### Searching crystals of two elements for a chosen minimum direct gap

In this example we search 11 crystals of two elements for one with a minimum direct gap of 0.62 eV, within 0.10 eV. Each candidate's minimum direct gap is calculated in turn with PBE in GPAW.

Earlier calculations provide the following values of the formation energy for the candidates.

| candidate | formation energy (eV/atom) |
|---|---|
| Si4Ge (Cm) | 0.0141 |
| AlN (wurtzite) | −1.3442 |
| Hf3N4 (Fd-3m) | −1.5699 |
| Si11Sn (C2) | 0.0438 |
| Sn3N4 (P31c) | 0.3324 |
| Si5Sn (Cmc2_1) | 0.1828 |
| MgO (Pm-3n) | −2.5525 |
| Si9Ge5 (Cm) | 0.0234 |
| Si4Sn (Cm) | 0.0897 |
| La2O3 (Ia-3) | −3.4084 |
| MnP4 (P-1) | −0.3949 |

A helpful pattern from earlier results on crystals of two elements is that a higher formation energy usually comes with a smaller minimum direct gap. We follow it when choosing.

We begin with Si9Ge5, which gives a minimum direct gap of 0.94 eV. That is too high, so we pick a crystal with a higher formation energy: Sn3N4, whose formation energy is 0.3324 eV/atom. It gives 0.17 eV. A straight line through the last two results puts the target at a formation energy of about 0.1518 eV/atom. Of the crystals left, Si5Sn comes nearest, with 0.1828 eV/atom, and it gives 0.37 eV. The result is below the target, so the next candidate should have a lower formation energy. We choose Si11Sn, with 0.0438 eV/atom, and get 0.65 eV. That is close enough to the target of 0.62 eV, so the search ends with this crystal.